# Search over the biaxial strain in the (001) plane for a target band gap of SnO2 (rutile)

Calculations with RPBE in VASP were used to establish the biaxial strain in the (001) plane at which SnO2 (rutile) attained a band gap of 0.510 eV, with a tolerance of 0.020 eV. The grid of settings comprised -3, -1.5, 0, +1.5 and +3 % only.

A first calculation was made at +3 % and gave 0.363 eV. Since the result from the extreme setting used first was too low, all remaining candidates lay on one side of it. The run with 0 % followed and yielded 0.512 eV. The result met the target of 0.510 eV within the tolerance, so no further runs were made. Between the runs, interpolation gave about +0.04 % as the setting for exactly 0.510 eV.